# Screening antimony-doped crystals for a target change in volume per atom

Which of 12 antimony-doped crystals has a change in volume per atom within 0.10 % of 1.96 %? Candidates are calculated one by one with LDA in VASP 6.6.1.

For each candidate, the distance to the site's neighbours from earlier calculations is given below.

| candidate | crystal structure | defect | mean distance to neighbours (Å) |
|---|---|---|---|
| Ba2LiOsO6 | Fm-3m | Sb-doped, cell of 40 atoms | 1.9968 |
| Pd | fcc | Sb-doped, cell of 27 atoms | 2.7362 |
| Si | diamond | Sb-doped, cell of 32 atoms | 2.5598 |
| GaIn5As3N3 | P31m | Sb-doped, cell of 36 atoms | 2.6828 |
| Mg4Se3S | R3m | Sb-doped, cell of 32 atoms | 2.7198 |
| HfNiSn | half-Heusler | Sb-doped, cell of 24 atoms | 2.5740 |
| Mg2ZnO3 | P-3m1 | Sb-doped, +1.2% biaxial strain in the (0001) plane, cell of 24 atoms | 2.2576 |
| SiGe | P3m1 | Sb-doped, cell of 24 atoms | 2.5928 |
| Mg2PtO4 | Imma | Sb-doped, cell of 28 atoms | 2.1006 |
| MgZnCd4Se6 | Pm | Sb-doped, cell of 24 atoms | 2.7030 |
| WMoS4 | P-6m2 | Sb-doped, cell of 24 atoms | 2.5146 |
| Si2GeO6 | C2 | Sb-doped, cell of 36 atoms | 1.9620 |

The candidates are antimony-doped crystals. For such antimony-doped crystals, earlier results link a larger distance to the site's neighbours with a smaller change in volume per atom in most cases. The choice relies on this link.

The first calculation, for Sb-doped GaIn5As3N3, yields a change in volume per atom of 1.12 %.

The value falls short of the target, so the search moves to a smaller distance to the site's neighbours. Sb-doped WMoS4, at 2.5146 Å, gives 3.44 %.

On a linear estimate, the target corresponds to a distance to the site's neighbours of about 2.6219 Å. Among the candidates not yet tried, Sb-doped SiGe is closest with 2.5928 Å. Its result is 2.01 %.

The value falls inside the tolerance. This is the crystal the search was for.